The task is to find which of 10 crystals of space group Immm that contain sulfur has a mean nearest-neighbour distance of 3.017 Å, within 0.030 Å. The mean nearest-neighbour distance is calculated for one candidate at a time with MACE-MPA-0 in MACE 0.3.16.

Known values of the mean atomic mass are available for all candidates and are given in the following table.

\begin{tabular}{lr}
\hline
candidate & mean atomic mass (u) \\
\hline
NaLiCu2S2 & 36.86 \\
TiV3S8 & 38.10 \\
Sn5SeS4 & 80.08 \\
MgCd2S3 & 57.55 \\
SnPb2TeS2 & 120.80 \\
Cd5SeS4 & 76.93 \\
CaS2 & 34.73 \\
Pb3SeS2 & 127.45 \\
SiSn3S8 & 53.39 \\
Sc3SN2 & 32.49 \\
\hline
\end{tabular}

The selection relies on a trend seen in earlier results for crystals of space group Immm that contain sulfur: a higher mean atomic mass mostly accompanies a larger mean nearest-neighbour distance.

The search begins with TiV3S8, which gives 2.316 Å. As the result lies below the target, Pb3SeS2 is chosen next for its higher mean atomic mass of 127.45 u. It yields 3.015 Å. With this result the target of 3.017 Å is met within the tolerance, and the search among the crystals ends here.